For CaCdSn2 (P4/mmm), the biaxial strain in the (001) plane is varied until the volume per atom equals 26.595 Å³ within 0.050 Å³. All runs use PBE in VASP 6.6.1. Calculations are possible at -1.2, 0, +1.2 and +2.4 % and at no other setting.

The first run is made at +2.4 %. Result: 26.998 Å³. The value so far is too high. Since stretching a crystal usually gives it more volume, +1.2 % was run next. It gave 26.587 Å³. The target is reached within the tolerance, and the search is stopped. By interpolation, the exact target of 26.595 Å³ corresponds to about +1.22 %.